We look for a crystal among 14 crystals of space group P3m1 whose minimum optical phonon frequency is 86 cm⁻¹, to within 6 cm⁻¹. Each candidate is calculated in turn with r2SCAN, using the unnamed plane-wave code.

The table below gives the mean nearest-neighbour distance of the candidates, as obtained in earlier calculations.

```
candidate	mean nearest-neighbour distance (Å)
Zn2CdSe3	2.48
MgCd5S6	2.52
AgIrRuMo	2.68
NiCuSn	2.52
InCuAuSn	2.68
Hf2TaC2N	2.24
Al3GaIn2P6	2.40
Zn3SeS2	2.36
Hg4Te2SeS	2.69
InAgAsCl	2.56
GeSiC2	1.91
Al4PN3	1.94
V2WCN2	2.10
AlGa2InP4	2.39
```

The choice of candidates is guided by earlier results for crystals of space group P3m1, in which a larger mean nearest-neighbour distance mostly came with a lower minimum optical phonon frequency.

The first candidate is Al3GaIn2P6, and its minimum optical phonon frequency comes out as 44 cm⁻¹.

To bring the value up, we go to a smaller mean nearest-neighbour distance. The candidate Hf2TaC2N, at 2.24 Å, gives 87 cm⁻¹.

This crystal is the one sought, and the search ends with two runs in total.